This section asks what pressure brings the volume per atom of Cd3TeC (Pmmm) to 22.1 Å³. A tolerance of 0.1 Å³ applies, and the calculations use PBE in VASP 6.6.1. Runs can be carried out at 0, 1, 2 and 4 GPa, and at no other setting.

At 0 GPa, the first calculation gives 23.7 Å³. The value so far is too high. It is known that pressure lowers the volume per atom. The next run therefore uses 2 GPa, which gives 22.8 Å³.

Drawing a straight line through the two latest points places the target near 3.6 GPa. The run is made at 4 GPa, the nearest available setting, and gives 22.1 Å³. This result is within the tolerance. No further run is needed.